To find the biaxial strain in the (111) plane at which the maximum zone-centre phonon frequency without LO shift of KNbH3 (cubic perovskite) comes to 1380.89 cm⁻¹ (within 8.00 cm⁻¹), I ran PBE calculations in VASP. Runs were only possible at -2, -1, 0, +1 and +2 %, so the answer is limited to those points.

Starting at 0 %, the result is 1303.58 cm⁻¹.

Since the value is too low and a single point gives no direction, I tried +1 % next, which gives 1263.61 cm⁻¹.

The last two results, joined by a straight line, hit the target at roughly -1.9 %. So next is -2 %, giving 1383.04 cm⁻¹.

With that, the target is met within tolerance and no further runs are needed.